Finding the biaxial strain in the (0001) plane that gives Ga3InO6 (R3) a chosen minimum direct gap

Our task concerns Ga3InO6 (R3). We look for the biaxial strain in the (0001) plane at which its minimum direct gap is 4.023 eV, within 0.030 eV. The calculations use GLLB-SC and run in GPAW. The structures used here were not relaxed with the same method. They were relaxed beforehand with LDA. Keep in mind that only a few settings are available. They are 0, +1, +2 and +3 %.

Our starting point is +1 %. There the calculation gives 4.464 eV. The target is lower than this. With only one run, the direction is unknown. So we also calculate at +3 %, which yields 4.002 eV. We have hit the target within the tolerance. The search is over. Interpolating between our results gives a more precise estimate. The value 4.023 eV would be reached at roughly +2.91 %.